We look for the biaxial strain in the (0001) plane at which the minimum direct gap of Li7NbO6 (R3) reaches 4.107 eV, within 0.005 eV, and answer this with PBEsol calculations in the unnamed plane-wave code. At present the workflow accepts just the settings -2, -1, 0, +1 and +2 %.

The first result is 4.064 eV, at 0 %. We are below the target, but one result cannot show the direction. A second run at -2 % gives 4.121 eV. The next run, at -1 %, lies between -2 % and 0 %, whose results enclose the target. It gives 4.098 eV. Neither -2 % nor -1 % reaches the tolerance, although 4.107 eV lies between their results. The search therefore stops with -1 % as the nearest setting, giving 4.098 eV, and estimates by a straight line that the target falls at about -1.4 %.